We look for the thickness of a film with (11-20) faces that brings the ionisation energy of Ga3AlAs4 (P3m1) to 5.57 eV, allowing a deviation of 0.02 eV. Each run uses PBEsol in VASP. Calculations can only be carried out at the following settings: 4, 6, 8 and 10 Å.

The search begins with a run at 6 Å, which gives 5.37 eV. The value is below the target. With only one run, the direction is not yet known, so we try 4 Å as well and obtain 5.58 eV. That result is close enough to 5.57 eV, and the search stops after two runs.